One candidate at a time, the minimum direct gap is calculated with PBEsol in GPAW 26.7.0 until one of 13 crystals of space group I4/mmm gives 3.597 eV within 0.100 eV. The structures used here were first relaxed with r2SCAN. The table gives the known mean atomic mass of each candidate.

| candidate | mean atomic mass (u) |
|---|---|
| CsAuCl3 | 87 |
| BaO2 | 56 |
| CsAuI3 | 142 |
| MgC2 | 16 |
| CaC2 | 21 |
| K2Na2I2O | 56 |
| Li3ICl2 | 36 |
| BaC2 | 54 |
| CsAuBr3 | 114 |
| Ba2SrHf4PbO12 | 74 |
| SrC2 | 37 |
| Bi2SeO2 | 106 |
| Pb3Te2S | 151 |

For crystals of space group I4/mmm, mean atomic mass and minimum direct gap have mostly moved in opposite directions in earlier results: a higher mean atomic mass, a smaller minimum direct gap. Candidates are picked accordingly.

Run 1: CsAuI3. Result 0.716 eV. Being below the target, this result points to a crystal with a lower mean atomic mass. BaO2, whose mean atomic mass is 56 u, gives 1.995 eV. Since the value is below the target, MgC2 follows, with its lower mean atomic mass of 16 u. It gives 3.602 eV. The target was 3.597 eV, and this crystal meets it. Search stopped after three runs.